At which biaxial strain in the (0001) plane does the volume per atom of ScInCdO4 (R3m) come to 13.96 Å³, within 0.02 Å³? This is answered with calculations using PBEsol in VASP. At settings other than 0, +0.8, +1.6 and +2.4 %, no runs could be done.

We start at +0.8 %, which gives 13.84 Å³. Up to this point the value was too low. It is known that stretching a crystal usually gives it more volume, so the search moved to +2.4 % and obtained 14.09 Å³. A straight line through the last two runs reaches the target at about +1.57 %. The nearest available setting is +1.6 %, which gives 13.96 Å³. The result lies close enough to 13.96 Å³ to count as a match, and the search stopped here.